PBE+U calculations in VASP 6.6.1, one candidate at a time, seek a maximum atomic spin moment of 3.9 μB (within 0.2 μB) among 12 crystals of three elements.

Earlier calculations give the following values of volume per atom for the candidates:

```
candidate             volume per atom (Å³)
MnZn2O3 (Immm)                        10.6
Zr2Fe4O9 (P3c1)                       11.6
Ba3Cr4O9 (R-3)                        13.3
Mg4V2O9 (P-3c1)                       10.3
RbV4O8 (Cm)                           12.0
Eu2Mg17Ir4 (I-42m)                    22.1
Rb2EuZn7 (Cmcm)                       27.4
Gd3GaSb3 (Cmce)                       29.0
MnHg2O3 (Pmmn)                        15.6
GdIn7Pt2 (I4/mmm)                     23.7
Co2S2O9 (Fdd2)                        12.6
Gd3Ag2As3 (P6_3/mmc)                  23.2
```

For crystals of three elements, earlier results link a larger volume per atom mostly to a larger maximum atomic spin moment. The search uses this to choose candidates.

Mg4V2O9 comes first and gives 0.0 μB. Too low, hence a larger volume per atom. Eu2Mg17Ir4, at 22.1 Å³, gives 6.8 μB. By a straight line through the last two results, the target lies at a volume per atom of about 17.1 Å³. MnHg2O3 (15.6 Å³) is nearest and yields 4.5 μB. A straight line through the last two points calls for a volume per atom of about 13.9 Å³. Ba3Cr4O9, whose volume per atom is 13.3 Å³, comes nearest and gives 2.9 μB. Search ended without a match after four runs. From the results and the search rule, the wanted crystal should have a volume per atom between 13.3 Å³ and 15.6 Å³, but no untried candidate falls in that range. Closest result: MnHg2O3, at 4.5 μB.